### Finding the biaxial strain in the (010) plane that gives FeNiB (Fmmm) a target mean nearest-neighbour distance

We look for the biaxial strain in the (010) plane at which FeNiB (Fmmm) has a mean nearest-neighbour distance of 2.1072 Å, within 0.0020 Å, using MACE-MPA-0 calculations in MACE. Calculations are available only at the following settings: -3, -2, -1 and 0 %.

The first run, at 0 %, gives 2.1417 Å.
So far the result is too high. It is known that stretching a crystal usually moves its atoms apart. The search therefore continues with -2 % and obtains 2.1188 Å.
Drawing a straight line through the last two results puts the target near -3.0 %. At the nearest setting, -3 %, the result is 2.1080 Å.
With this value inside the tolerance, no further runs are needed.